Target: an in-plane stress of -4.8 GPa ± 0.9 GPa for LuYO3 (P3m1). The setting varied is biaxial strain in the (0001) plane, and each run is an LAK calculation in VASP. The available settings are limited to -3, -1.5, +1.5 and +3 %.

At +3 %, the starting point, the result is 8.1 GPa.

The value so far is too high. Since more stretching needs more tensile stress, the next run used +1.5 %, which gave 4.1 GPa.

On a straight-line estimate the target falls at about -1.8 %, so the next run is at the nearest setting, -1.5 %. It gives -5.0 GPa.

This is within the tolerance of the target, so the search ends here.

Below is a complete list of the runs described in this section, in chronological order.

| strain (%) | in-plane stress (GPa) |
|---|---|
| 3 | 8.1 |
| 1.5 | 4.1 |
| -1.5 | -5.0 |